Finding the right transverse speed of sound among crystals of three elements

To find which of 13 crystals of three elements reached a transverse speed of sound of 3.70 km/s, within 0.08 km/s, candidates were calculated singly with PBEsol in the unnamed code. The table below shows the volume per atom for every candidate, taken from earlier calculations.

<table>
<tr><th>candidate</th><th>volume per atom (Å³)</th></tr>
<tr><td>YGaO3 (P6_3cm)</td><td>12.2</td></tr>
<tr><td>LaAg3B2 (P6/mmm)</td><td>15.5</td></tr>
<tr><td>Sc4AlRu3 (Im-3m)</td><td>16.5</td></tr>
<tr><td>AlGaSe3 (R-3)</td><td>20.8</td></tr>
<tr><td>TiInN2 (P4/nmm)</td><td>11.0</td></tr>
<tr><td>TiSnO3 (P2_1/m)</td><td>14.2</td></tr>
<tr><td>CuAg2Ru (P3m1)</td><td>14.5</td></tr>
<tr><td>MgHfO3 (R3c)</td><td>11.3</td></tr>
<tr><td>HfNb2C3 (P-3m1)</td><td>11.4</td></tr>
<tr><td>Ti3NbGe2 (I4mm)</td><td>15.9</td></tr>
<tr><td>AlInS2 (C2/c)</td><td>23.3</td></tr>
<tr><td>TaPtMo2 (P4_2/mmc)</td><td>15.8</td></tr>
<tr><td>RuSbO3 (R3c)</td><td>11.3</td></tr>
</table>

The choice of candidates drew on a pattern seen earlier in crystals of three elements: where the volume per atom was larger, the transverse speed of sound was mostly lower.

The first candidate was HfNb2C3, with a transverse speed of sound of 4.66 km/s.

That was too high, so the next candidate had a larger volume per atom: LaAg3B2, with 15.5 Å³. It gave 2.54 km/s.

Fitting a straight line to the two latest results gave a volume per atom of about 13.3 Å³. The nearest remaining candidate, TiSnO3 with 14.2 Å³, yielded 2.33 km/s.

With TiSnO3, the result drifted away from the target, showing that the volume per atom was not the whole story. The search carried on. With the result too low, the next pick was YGaO3, whose volume per atom was smaller at 12.2 Å³. It gave 3.69 km/s.

The match was close enough to 3.70 km/s, and the search among the crystals ended with this one.